At which share of Si replaced by Ge does the density of Si (Ia-3) come to 4.235 g/cm³, within 0.200 g/cm³? The search answers this with r2SCAN calculations in GPAW. Calculations are available only at 0, 12.5, 50, 87.5 and 100 %.

At 100 %, the first run gives 5.695 g/cm³. A value that is too high came from the first run. That run used a setting at the end of the range. The remaining candidates all lie on one side. 87.5 % comes next. The result is 5.358 g/cm³. A linear estimate gives about 46 %. The run is made at 50 %, as close as the settings allow. The result is 4.246 g/cm³. This value is close enough to the target. The search is complete.